We have 11 crystals that contain titanium. We want one with a density of 9.403 g/cm³, give or take 0.200 g/cm³. Each candidate is calculated in turn with BEEF-vdW in VASP 6.6.1. The mean atomic mass is available for all candidates:

```
candidate   structure  mean atomic mass (u)
TiV2Si6          C222                    35
Ti3Al4         I4/mmm                    36
TiPd             Pmma                    77
TiO2             C2/m                    27
TiNbAlW          P4mm                    88
TiN         rock salt                    31
TiSe          WC type                    63
Ti3Sn      Cu3Au type                    66
TiCu3      Cu3Au type                    60
TiO2            Fd-3m                    27
HfTiO            P2/c                    81
```

We know something from earlier results. In crystals that contain titanium, the density is mostly higher when the mean atomic mass is higher. The search uses this.

1. The search begins with TiO2 (C2/m), which gives 3.590 g/cm³.
2. We are below the target. We pick a crystal with a higher mean atomic mass. That is HfTiO, with 81 u, and it gives 9.542 g/cm³.

This crystal is the one sought. The search took two runs.